For BN (P6_3/mmc), we look for the biaxial strain in the (0001) plane at which the in-plane stress comes to 26.30 GPa, within 3.00 GPa. Each run is a calculation with rev-vdW-DF2 in VASP. Calculations are available only at the following settings: -3, -1.5, +1.5 and +3 %.

A first run at +1.5 % yields 15.06 GPa. The value so far is too low. Since more stretching needs more tensile stress, the next setting should lie on the side this indicates, so we try +3 %. It gives 27.96 GPa. This lies close enough to the target, and we stop here.